Which of 14 crystals of three elements has a mean nearest-neighbour distance of 2.2602 Å, within 0.0400 Å? Candidates are calculated one by one with PET-MAD-S 1.6 in UPET. Known in advance, the mean atomic mass of each candidate is listed below:

```
candidate         structure  mean atomic mass (u)
ZrSeO                 P-4m2                 62.06
Rb2PtCl4             P4/mmm                 72.55
Sr2ZnAs2             I4/mmm                 78.09
LiAg2Sb             Heusler                 86.11
ZrVRu                 P-62m                 81.08
AuPtSn8                C222                134.17
GaCuTe2              P4/mmm                 97.12
Ti3V2N5                Immm                 31.55
KNbO3      cubic perovskite                 36.00
Zn2TeS                  R3m                 72.60
Tl2BrCl                P4mm                131.03
TiPb3F10               Pmmm                 61.39
SnPb3Te4               C2/m                156.34
La2Hf2O7              Fd-3m                 67.89
```

For crystals of three elements, a higher mean atomic mass has mostly come with a larger mean nearest-neighbour distance in earlier results, and the choice uses this.

To begin, AuPtSn8 was calculated. It gives 2.8201 Å. To bring the value down, the next candidate has a lower mean atomic mass: LiAg2Sb (86.11 u). It returns 2.9055 Å. Against the tendency, LiAg2Sb landed further from the target. Clearly mean atomic mass alone does not decide. To bring the value down, the next candidate has a lower mean atomic mass: Ti3V2N5 (31.55 u). It returns 2.0867 Å. The last two points suggest, on a straight line, a mean atomic mass of about 43.11 u. With 36.00 u, KNbO3 is the closest remaining choice, giving 2.1667 Å. To bring the value up, the next candidate has a higher mean atomic mass: TiPb3F10 (61.39 u). It returns 2.2678 Å. The search ends here, after five runs. This crystal is the one sought.